For SnO2 (rutile), the pressure is sought at which the elastic constant C33 amounts to 416 GPa, with a tolerance of 2 GPa. Calculations with PBEsol in Quantum ESPRESSO 7.5 serve to find it. The settings open to calculation are restricted to 0, 1.5, 3 and 6 GPa.

The starting point is 0 GPa, for which 402 GPa is found. A value that is too low was obtained in the first run, which used the end point of the range of settings. The remaining settings all lie on one side of it, and 3 GPa is taken next. It gives 421 GPa. As the target lies between the results for 0 GPa and 3 GPa, the setting 1.5 GPa is taken in between, where 412 GPa is obtained. Neither 1.5 GPa nor 3 GPa gives a result within the tolerance, even though these two neighbouring settings bracket the target of 416 GPa. The closer of the two is 1.5 GPa, with 412 GPa. By linear interpolation, the target would be met at about 2.2 GPa.